We search 10 films with (11-20) faces for one with an ionisation energy of 5.405 eV to within 0.040 eV, computing each candidate in turn with WC in SIESTA. These calculations start from structures relaxed with PBE. Previous calculations provide the following values of band gap for the candidates:

| candidate | crystal structure | film | band gap (eV) |
|---|---|---|---|
| MgZnO2(11-20) | P3m1 | 6.6 Å | 2.319 |
| BN(11-20) | wurtzite | 3.8 Å | 2.126 |
| AlInBAs3(11-20) | P3m1 | 7.9 Å | 0.862 |
| Mg3HgSeS3(11-20) | P3m1 | 6.2 Å | 2.309 |
| KCaCO3F(11-20) | P-6m2 | 7.7 Å | 4.221 |
| Sn2Pb3SeS4(11-20) | R3m | 8.5 Å | 1.094 |
| Si4Ge2SnC3(11-20) | R3m | 3.5 Å | 0.571 |
| In2SbP(11-20) | P3m1 | 4.4 Å | 1.671 |
| AlGa2N3(11-20) | P3m1 | 6.4 Å | 1.831 |
| Al2Ga3P5(11-20) | R3m | 7.8 Å | 1.248 |

For films with (11-20) faces, a higher ionisation energy has mostly been found together with a larger band gap, and the selection relies on this.

For Si4Ge2SnC3(11-20), the first candidate, the ionisation energy comes out as 4.614 eV. This is too low, so a crystal with a larger band gap follows: BN(11-20), with 2.126 eV. It gives 6.259 eV. A linear estimate from the last two results places the target near a band gap of 1.319 eV. The closest remaining candidate, Al2Ga3P5(11-20) at 1.248 eV, yields 5.383 eV. This is the crystal sought, and the search ends after three runs.